**Searching crystals of space group Cm for a target minimum optical phonon frequency**

We seek, among 10 crystals of space group Cm, a crystal whose minimum optical phonon frequency equals 70.8 cm⁻¹ to within 2.0 cm⁻¹, calculating the minimum optical phonon frequency of each candidate in turn with UPET 0.3.1 using PET-OMat-S+D3(BJ).

The mean nearest-neighbour distance of each candidate is known from earlier calculations and is listed in the following table.

```
candidate	mean nearest-neighbour distance (Å)
ZnInCuSe3	2.438
AsPTeSe2	2.505
GaAlSb2	2.657
Bi3Sb3Te5Se4	2.942
AlGaB2N4	1.666
AlGa2SbP2	2.401
InSb3Te4Se2	2.931
AlGa2AsP2	2.372
GaInSeS	2.446
TaNb2Sb3	2.775
```

For crystals of space group Cm, earlier results show that the mean nearest-neighbour distance and the minimum optical phonon frequency mostly move in opposite directions, with a larger mean nearest-neighbour distance usually coinciding with a lower minimum optical phonon frequency, and the search made use of this.

The first calculation, for InSb3Te4Se2, returns 21.7 cm⁻¹. Too low a result leads next to AsPTeSe2, whose mean nearest-neighbour distance of 2.505 Å is smaller, and the calculation gives 43.7 cm⁻¹. The value lies below the target, which points to a candidate whose mean nearest-neighbour distance is smaller. For AlGa2SbP2, with 2.401 Å, the result is 69.8 cm⁻¹. This crystal is therefore the one that was sought, and the search ended there.